### Minimum direct gap of CsLiH4SO5 (Cm) as a function of biaxial strain in the (001) plane

The task is to find the biaxial strain in the (001) plane at which the minimum direct gap of CsLiH4SO5 (Cm) reaches 4.86 eV, within 0.01 eV. LDA calculations in GPAW provide the answer. Before these runs, PBE relaxes each crystal structure. The setup permits calculations at -3, -1.5, 0, +1.5 and +3 % and at no other settings.

We start at −1.5 % and obtain 4.83 eV.

The value falls short of the target. A single run gives no direction, so we try +1.5 % next and get 4.58 eV.

That moves away from the target, so we switch to −3 % on the other side and get 4.86 eV.

That meets the target of 4.86 eV within the tolerance, and the search stops.